The task is to determine the biaxial strain in the (100) plane that brings the mean nearest-neighbour distance of VNi2 (Immm) to 2.488 Å ± 0.002 Å, by calculations with r2SCAN in VASP. Results can be obtained at -1.5, -1, -0.5 and 0 %, but not at intermediate settings.

A first calculation at 0 % yields 2.496 Å. So far the result is too high. It is known that stretching a crystal usually moves its atoms apart. The search therefore moves to -0.5 %, which gives 2.487 Å. With 2.487 Å at -0.5 %, the requirement is satisfied. In total, two runs were made.